### Identification of a crystal with a specified bulk modulus among crystals that contain lithium

The aim is to identify which of 12 crystals that contain lithium has a bulk modulus of 143 GPa, within 5 GPa. The bulk modulus is calculated for one candidate at a time with PET-OMat-S in UPET.

Values of mean nearest-neighbour distance from earlier calculations are given for all candidates in the following table.

\begin{tabular}{lrr}
\hline
candidate & structure & mean nearest-neighbour distance (Å) \\
\hline
Li2Cu2WS4 & I-42m & 2.3479 \\
Li2VSe2 & I222 & 2.5204 \\
Li2IrMoO6 & R3 & 1.9475 \\
Na6LiAgS4 & C2/m & 2.5715 \\
NaLi4Ag3Se4 & P-43m & 2.7205 \\
Li2GeSe3 & Imm2 & 2.4232 \\
Li3Ti2Ir3B & R3m & 2.1709 \\
LiMgPtSn & F-43m & 2.8078 \\
NaLiSi4N6 & Cm & 1.8054 \\
LiTi4CuS8 & F-43m & 2.3355 \\
Li4Ga4SiGe3 & P-43m & 2.5758 \\
NaLi2ZrCuSe4 & P-42m & 2.5996 \\
\hline
\end{tabular}

Among crystals that contain lithium, a larger mean nearest-neighbour distance has mostly been found together with a lower bulk modulus in earlier results, and the search is guided accordingly. The search begins with LiTi4CuS8, giving 75 GPa. To bring the value up, the next pick had a smaller mean nearest-neighbour distance. It was Li2IrMoO6, whose mean nearest-neighbour distance was 1.9475 Å, and the result was 153 GPa. To bring the value down, the search moved to a larger mean nearest-neighbour distance: Li3Ti2Ir3B, with 2.1709 Å, gave 141 GPa. The target of 143 GPa is thereby met within the tolerance, and this crystal is identified as the one sought.